The aim was to find the biaxial strain in the (001) plane at which the band gap of CdGeP2 (I-42d) reached 0.87 eV, within 0.02 eV. Each run was an r2SCAN calculation in VASP 6.6.1. The calculations could be set up only at the following settings: 0, +1.5, +3 and +4.5 %.

The first calculation was done at 0 % and gave 1.24 eV. Because the first run had already used an extreme setting and its value was too high, the search could only move in one direction. The next run used +1.5 %, which gave 1.12 eV. From the last two runs, a linear estimate placed the target near +4.6 %. The closest setting that could be used was +4.5 %, where the value was 0.88 eV. Since this lay within the tolerance, the search was complete.